**Finding a target density of states near the Fermi level among crystals that contain titanium**

Target: a density of states near the Fermi level of 0.52 states/eV per atom, tolerance 0.03 states/eV per atom, among 12 crystals that contain titanium. The calculations use PBEsol in Quantum ESPRESSO and treat one candidate at a time.

Earlier calculations give the mean nearest-neighbour distance of each candidate:

```
candidate             mean nearest-neighbour distance (Å)
Ti3Co3SiGe2 (P-6)                                   2.396
TiAl3 (Cu3Au type)                                  2.790
Hf2Ti2NbC5 (Imm2)                                   2.196
ZrTi3N4 (Pm-3m)                                     2.157
HfTi (CsCl type)                                    2.906
TiCoCu2Se4 (I-42m)                                  2.357
Hf4TiC5 (Immm)                                      2.258
Ti2Co (antifluorite)                                2.478
HfTi2NiSi4 (Pm)                                     2.415
Ti2Al3 (R-3m)                                       2.816
Ca2TiNbO6 (P4/mmm)                                  2.112
Ti2NbPbO6 (P4/mmm)                                  2.069
```

Among crystals that contain titanium, earlier results show that a larger mean nearest-neighbour distance mostly goes with a higher density of states near the Fermi level. This guides the choice.

The first candidate is ZrTi3N4, with a density of states near the Fermi level of 0.41 states/eV per atom. The result stays under the target. The next candidate, Hf2Ti2NbC5, has a larger mean nearest-neighbour distance (2.196 Å) and gives 0.22 states/eV per atom. Contrary to the guide, the result for Hf2Ti2NbC5 drifts from the target. The mean nearest-neighbour distance is only part of the picture. Since the value is too low, we choose TiCoCu2Se4, whose mean nearest-neighbour distance is larger at 2.357 Å. Its result is 0.54 states/eV per atom. This crystal meets the target of 0.52 states/eV per atom. The search ends after three runs.